Task: among 12 crystals that contain selenium, locate one whose minimum direct gap lies within 0.08 eV of 1.00 eV. Each candidate gets its own SCAN calculation in VASP 6.6.1. The structures come from an earlier relaxation with r2SCAN, a different method from the one used here.

Each candidate comes with a known mean atomic mass, as follows:

```
candidate,mean atomic mass (u)
LiInSe2 (I-42d),70
ZnCdHgSe3 (Imm2),103
SiGeSnSe6 (Cc),77
Mg3Zn3Se2S4 (P3m1),46
Cs2SeBr6 (Fm-3m),92
AlGaCu2Te2Se2 (C2),80
Zn3SeS2 (Cm),57
Cd2SeS (Cm),84
Cd5TeSeS3 (Imm2),86
Hf4TeSe2S5 (Cm),97
Mg5TeSeS3 (Imm2),42
InTlSe2 (I4/mcm),119
```

Among crystals that contain selenium, a higher mean atomic mass mostly goes with a smaller minimum direct gap, according to earlier results. The search uses this to pick candidates.

We begin the search at SiGeSnSe6, which yields 1.59 eV.

Since the value is too high, we try Cs2SeBr6, which has a higher mean atomic mass (92 u). Result: 2.36 eV.

Cs2SeBr6 goes the wrong way despite its mean atomic mass. The mean atomic mass alone does not decide the outcome, and the search goes on. Since the value is too high, we try InTlSe2, which has a higher mean atomic mass (119 u). Result: 0.95 eV.

That matches 1.00 eV, and the search ends with this crystal after three runs.